**Finding a crystal with a set band gap among crystals of space group Pm**

Among 8 crystals of space group Pm, I am looking for one with a band gap of 0.526 eV, within 0.100 eV. I calculate the band gap one candidate at a time with HSEsol in VASP. For the structures I used geometries previously relaxed with PBEsol. The candidates are listed below with their known values of mean atomic mass.

| candidate | mean atomic mass (u) |
|---|---|
| Hf3Ti2WN6 | 75 |
| Hf3Ti2CrN6 | 64 |
| ZrCu2PbSe4 | 93 |
| MgZn5Se3S3 | 57 |
| Si2Ge3SnN8 | 36 |
| Li4Cd2GeSnS8 | 44 |
| ZrHfSn2O8 | 53 |
| Mg4TeSe2S | 52 |

Earlier results for crystals of space group Pm show that those with a higher mean atomic mass mostly have a smaller band gap, and I used this to guide my choice. I started with ZrHfSn2O8. Its band gap comes out as 4.324 eV. Since the result is too high, I moved to ZrCu2PbSe4, whose mean atomic mass is higher at 93 u. The result is 0.544 eV. This crystal is the one that matches the target of 0.526 eV, so the search is complete.